Finding the biaxial strain in the (0001) plane that gives MoSe2 (P6_3/mmc) a target band gap

Runs with PBE+D3(BJ) in VASP 6.6.1 are used to find the biaxial strain in the (0001) plane at which the band gap of MoSe2 (P6_3/mmc) equals 0.559 eV within 0.008 eV. Calculations are available only at the following settings: 0, +1.2, +2.4 and +3.6 %.

The first run, at 0 %, gives 0.727 eV.

Starting at an extreme setting gave a value above the target. The remaining candidates therefore all lie on one side, and +2.4 % is tried next. The result is 0.682 eV.

Continuing in the same direction, the run at +3.6 % yields 0.560 eV.

The run at +3.6 % gives 0.560 eV, which meets the target. That ends the search after three runs.